Which of 11 crystals that contain sodium reaches a bulk modulus of 120 GPa, within 4 GPa, is settled by calculation. With SevenNet-0 in SevenNet, the candidates are treated one at a time. Previous calculations provide the formation energy for all candidates. They are shown in the table that follows.

```
candidate      structure  formation energy (eV/atom)
Na8GeSnO6             P1                     -1.4497
NaInF4              R-3m                     -2.5709
Na2PrTe2F           Cmmm                     -1.6816
Na5Br4F           I4/mmm                     -1.7650
Ba2NaRuO6          Fm-3m                     -1.8464
NaSc2AuO4           C2/m                     -2.5511
NaLi4Ag3S4         P-43m                     -0.7899
NaLiAl2Si4O12         C2                     -2.7942
NaN3                R-3m                     -0.1758
NaBiSeS           Pmn2_1                     -0.6155
Na2ZnGeO4         C222_1                     -1.7533
```

For crystals that contain sodium, previous results indicate that the formation energy and the bulk modulus tend to move in opposite directions, those with a higher formation energy mostly having a lower bulk modulus. We use this to pick candidates. We begin with Na5Br4F and obtain 23 GPa. Since the value is too low, the next candidate is NaLiAl2Si4O12, with a lower formation energy of -2.7942 eV/atom. Its result is 120 GPa. This crystal satisfies the search, which ends here after two runs.